## Searching among crystals that contain sulfur for a chosen effective hole mass

Which of 11 crystals that contain sulfur reaches an effective hole mass of 0.41 mₑ, within 0.08 mₑ? We compute candidates one by one using PW91 in SIESTA. Earlier calculations supply the band gap of the candidates. They appear in the following table.

```
candidate  structure  band gap (eV)
ZnH2SO5          P-1           4.39
Be4CdS5          R3m           1.86
Cs2S3         Cmc2_1           1.32
SrSnS2          Pmm2           0.37
Be2HgSeS2       Imm2           1.24
Ca2Ti2SO5       Amm2           1.86
MgS           P6_3mc           3.31
Zn4HgS5          R3m           0.92
CdZnS2          P3m1           1.43
Mg3CdS4         Amm2           2.49
Pb6SeS5        P-6m2           1.36
```

The choice follows a trend from earlier results: in crystals that contain sulfur, the band gap and effective hole mass mostly rise together, so a larger band gap points to a larger effective hole mass.

Starting candidate Mg3CdS4. Result: 0.80 mₑ. Since the value is too high, we try Ca2Ti2SO5, which has a smaller band gap (1.86 eV). Result: 0.93 mₑ. This does not fit the rule of thumb: Ca2Ti2SO5 lands further from the target. Other things besides the band gap matter, so we keep searching. We need a lower value and turn to Be2HgSeS2, with a smaller band gap of 1.24 eV. It returns 0.73 mₑ. Too high. We pick Zn4HgS5 with a smaller band gap of 0.92 eV and obtain 0.48 mₑ. This is the crystal we want, and the search ends.